# The band gap of crystals that contain arsenic: a targeted screening

This search looks among 11 crystals that contain arsenic for one whose band gap is 1.29 eV within 0.06 eV, calculating candidates one by one with r2SCAN+rVV10 in the unnamed code. All structures had previously been relaxed with r2SCAN, a different method from the one used for the properties.

Each candidate's mean atomic mass, already known, appears in the table below.

```
candidate          mean atomic mass (u)
Al2GaIn2As5 (R3m)                    73
LaMnAsO (P4/nmm)                     71
In5As2P2N (R3m)                      80
Al3GaAsP3 (Cm)                       40
Ga5As2P2N (R3m)                      57
AlGaIn2AsP3 (P1)                     62
FeAsSe (P2_1/c)                      70
Al2In2As3P (P1)                      67
Al2In2As3P (Amm2)                    67
Ga2SbAs (R3m)                        84
CdPbAsP (Cc)                        106
```

Previous results for crystals that contain arsenic suggest that their band gap mostly falls as the mean atomic mass rises, being smaller where the mean atomic mass is higher. This relation guided which candidates were tried.

Starting with LaMnAsO, the calculated band gap is 1.01 eV. With the result too low, the search moves to AlGaIn2AsP3, whose mean atomic mass of 62 u is lower, and obtains 1.30 eV. Its value matches the target of 1.29 eV within the tolerance, so this crystal is the one the search was looking for.